We are given 12 crystals of space group Pm and need one with a bulk modulus of 161.9 GPa, to within 5.0 GPa. Candidates are calculated one by one using r2SCAN in the unnamed code. Earlier calculations give the following values of mean nearest-neighbour distance for the candidates.

\begin{tabular}{lr}
\hline
candidate & mean nearest-neighbour distance (Å) \\
\hline
GaInAsP & 2.4422 \\
Si7Ge & 2.3566 \\
Ga3InAs2P2 & 2.4036 \\
Si7Sn & 2.3795 \\
Ga3AlN4 & 1.9165 \\
GaIn3As2P2 & 2.4977 \\
Si7Pb & 2.3848 \\
GdY3Sc4O12 & 2.1188 \\
GaIn3P4 & 2.4614 \\
Y2Au2SO3 & 2.1221 \\
Mg4ZnCdO6 & 2.1128 \\
Ni3PtSi4 & 2.2997 \\
\hline
\end{tabular}

For crystals of space group Pm, a larger mean nearest-neighbour distance mostly goes with a lower bulk modulus, as earlier results show. We use this to choose.

To start, we take Ga3AlN4, which gives 200.8 GPa.

Too high, then. Next is Mg4ZnCdO6, whose mean nearest-neighbour distance of 2.1128 Å is larger, and it yields 164.7 GPa.

That result matches the target of 161.9 GPa, and the search stops after two runs.